Finding the biaxial strain in the (10-10) plane that gives NbMo2N3 (P-6m2) the wanted in-plane stress

Using PET-OMat-S in UPET 0.3.1, I vary the biaxial strain in the (10-10) plane until the in-plane stress of NbMo2N3 (P-6m2) is -3.49 GPa to within 0.70 GPa. The settings open to me are -1, -0.5, +0.5 and +1 %, and nothing else.

Starting at +1 %, I get 6.72 GPa. Result is too high. From physics, more stretching needs more tensile stress. Next I ran +0.5 %, and it gave 3.49 GPa.

By a straight line through the last two results, the target lies at about -0.58 %. I ran the nearest setting, -0.5 %, and got -3.11 GPa. Good enough: the result is within tolerance, and I made three runs in total.